# Screening point defects in crystals that contain tin by change in volume per atom

The search is among 9 point defects in crystals that contain tin. The target is a change in volume per atom of -1.26 %, within 0.10 %. Calculations are made singly, with PBE+D3(BJ) in VASP.

Earlier calculations give the following values of distance to the site's neighbours for the candidates.

```
candidate,crystal structure,defect,mean distance to neighbours (Å)
MoSnS4,Pmmn,"Br-doped, cell of 24 atoms",2.7833
HfSnSe3S,P3m1,"Cl-doped, cell of 24 atoms",2.7826
PtSn3Se8,P2/m,"Ga-doped, cell of 24 atoms",2.6364
SnP2O6,R3,25% Si,1.6082
Sn4TeS7,P3m1,6.25% Al,2.4752
Sn5Se3S7,P3m1,4.76% As,2.6992
Sn4Se3S5,P3m1,8.33% Ta,2.4836
HfSn4Se3S7,Cm,"Te-doped, cell of 30 atoms",2.8810
TaSnSe4,P-3m1,25% Nb,2.6291
```

Earlier results are available for point defects in crystals that contain tin. They show that those with a larger distance to the site's neighbours mostly have a larger change in volume per atom, and the candidates are chosen accordingly.

For Br-doped MoSnS4, taken first, a change in volume per atom of 3.43 % is found. This is too high. So a crystal with a smaller distance to the site's neighbours is taken next: SnP2O6 with 25% Si, with 1.6082 Å. It gives -1.27 %. This crystal is accordingly the one looked for, and no further crystals are examined.